### Screening crystals of 5 elements by band gap

The target was a band gap of 3.17 eV, within 0.10 eV, among 15 crystals of 5 elements. Calculations used HSE06 in the unnamed plane-wave code, one candidate at a time. Values of mean nearest-neighbour distance for all candidates were available from earlier calculations and are tabulated below.

```
candidate      structure  mean nearest-neighbour distance (Å)
Ga4Cu2P2SeS3          C2                                 2.33
Ga2CuPSeS         C222_1                                 2.34
ZnAg2SiSe2S2          C2                                 2.31
ZnGa2CdCu2S6          P1                                 2.30
Al2Ga2GeSb2Te         C2                                 2.54
Co2Cu2AgAuSn2       Pmmm                                 2.64
SrCaTiPtO6           I-4                                 2.05
ZnCu2SnSe2S2        Fmm2                                 2.37
Cu2AgC3S3N3           Cm                                 1.50
BaSr2CaSb2O         I4mm                                 2.82
Cu4Se3C4SN4          R3m                                 1.51
AlTlCu2SeS3           P1                                 2.34
ZrHfTiAlN           Amm2                                 2.30
Cu2HgSiSe3S           Cm                                 2.30
AlGa3GeSb2Te          Cm                                 2.54
```

Earlier results for crystals of 5 elements showed that those with a larger mean nearest-neighbour distance mostly had a smaller band gap. This trend guided the choice of candidates.

For AlTlCu2SeS3, the first candidate, the result was 1.18 eV.

Too low. A smaller mean nearest-neighbour distance was sought, and Cu4Se3C4SN4, at 1.51 Å, gave 3.18 eV.

This crystal met the target, so the search stopped here.